To find which of 9 crystals that contain nitrogen reaches a band gap of 3.157 eV to within 0.100 eV, candidates were calculated in turn using LAK as implemented in VASP. The mean nearest-neighbour distance of each candidate is known from earlier calculations and is listed in the following table.

\begin{tabular}{lrr}
\hline
candidate & structure & mean nearest-neighbour distance (Å) \\
\hline
BaBe2N2 & I4/mcm & 1.9188 \\
HfCr2N3 & I4/mmm & 2.1012 \\
TaW2CN2 & P3m1 & 2.1983 \\
Ga2PN & P-4m2 & 2.1310 \\
KTeCN & Pbcm & 1.8293 \\
ZrTiN2 & P4/mmm & 2.2352 \\
YGaIn4N6 & P3 & 2.1105 \\
TaWMoN3 & R3 & 2.2044 \\
BC2N & Pmm2 & 1.5554 \\
\hline
\end{tabular}

For crystals that contain nitrogen, earlier calculations indicate that the band gap is mostly smaller where the mean nearest-neighbour distance is larger. The search made use of this.

The search begins with YGaIn4N6, which gives 1.227 eV. As the value is below the target, KTeCN is chosen next for its smaller mean nearest-neighbour distance of 1.8293 Å, and it gives 3.194 eV. Its result meets the target of 3.157 eV within the tolerance, which identifies it as the crystal sought.